There are 12 candidates, all crystals that contain aluminium. The goal is a formation energy of -0.7550 eV/atom, with a tolerance of 0.0300 eV/atom. Calculations use PET-OMAD-S in UPET 0.3.1, one crystal at a time. Below, each candidate appears with its known mean atomic mass.

| candidate | structure | mean atomic mass (u) |
|---|---|---|
| Al3Ga2Sb5 | C2 | 82.92 |
| AlGa7Sb8 | P3m1 | 93.07 |
| Zr4AlCdC2 | P-6m2 | 66.04 |
| AlIn4AsP4 | R3m | 68.51 |
| AlGa5N6 | P3m1 | 38.30 |
| Al2In2Sb3P | P3m1 | 84.98 |
| Al3Ga2Sb3As2 | Cm | 73.55 |
| AlCu | WC type | 45.26 |
| AlIn3As2P2 | Pmm2 | 72.90 |
| TaNbAl6 | C2/m | 54.47 |
| AlGa2In3Sb6 | C2 | 103.45 |
| Be2AlRh3 | P-3m1 | 58.96 |

Earlier results cover crystals that contain aluminium. In these, the formation energy is mostly higher where the mean atomic mass is higher. The search uses this as a guide.

1. The opening candidate, TaNbAl6, yields -0.3646 eV/atom.
2. The result is too high. Next is AlGa5N6, with a lower mean atomic mass (38.30 u). It gives -0.7557 eV/atom.

This is the crystal that was looked for. The search took two runs.